Among 13 crystals that contain niobium, we look for one with a bulk modulus of 241.55 GPa, to within 8.00 GPa. Candidates are calculated one after another with PET-OMat-S in UPET.

Earlier calculations give the volume per atom for each candidate, as listed below.

| candidate | volume per atom (Å³) |
|---|---|
| NbIrRu2O8 (Cmm2) | 11.2 |
| TaNbV2CN3 (P4mm) | 10.1 |
| Li2TaNbO6 (P4/m) | 11.7 |
| Hf2NbMo3N6 (P-62m) | 10.8 |
| TaNb5CN2 (Cm) | 13.9 |
| HfNb4N5 (C2/m) | 11.2 |
| Nb4AlGaC2 (P-3m1) | 14.8 |
| TiNbWC2 (R3m) | 12.3 |
| Nb8Ru (I4/mmm) | 17.8 |
| TaNbGa6 (Cmmm) | 16.1 |
| LiNbO3 (R-3) | 11.6 |
| Nb4C3N (Pm-3m) | 11.3 |
| NbInBi (Cc) | 24.1 |

The choice is guided by earlier results for crystals that contain niobium: in these, a larger volume per atom mostly comes with a lower bulk modulus.

The search begins with TiNbWC2, which gives 231.37 GPa. The last result is too low, so the next candidate has a smaller volume per atom: Li2TaNbO6, with 11.7 Å³. It gives 144.79 GPa. For Li2TaNbO6, the value moved away from the target. This shows that the volume per atom is not the only factor. We continue. Since the value is below the target, we move to a smaller volume per atom and take TaNbV2CN3, whose volume per atom is 10.1 Å³. The result is 282.19 GPa. From the last two results, a straight line places the target near a volume per atom of 10.6 Å³. Nearest among those left: Hf2NbMo3N6 (10.8 Å³). Result: 312.43 GPa. The result for Hf2NbMo3N6 moved away from the target, against the rule of thumb. The volume per atom is therefore not all that counts. The search continues. To lower the result, LiNbO3 is taken next, with a larger volume per atom of 11.6 Å³. It gives 79.45 GPa. The value is below the target. The next candidate, NbIrRu2O8, has a smaller volume per atom of 11.2 Å³ and yields 237.93 GPa. The tolerance is met, and the search ends with this crystal.